The aim is to identify the biaxial strain in the (100) plane for which the volume per atom of ZrTi2N2O (I4mm) equals 10.559 Å³ to within 0.009 Å³. This is addressed by calculations with the unnamed plane-wave code at the r2SCAN level. Only the settings 0, +0.5, +1 and +1.5 % could be sampled in the runs.

A first run at +1 % gives 10.683 Å³.

Because stretching a crystal usually gives it more volume, and the current value is too high, the search was moved to 0 %. There, 10.562 Å³ was obtained. The target value, 10.559 Å³, is thus reached within the tolerance, and the search was stopped.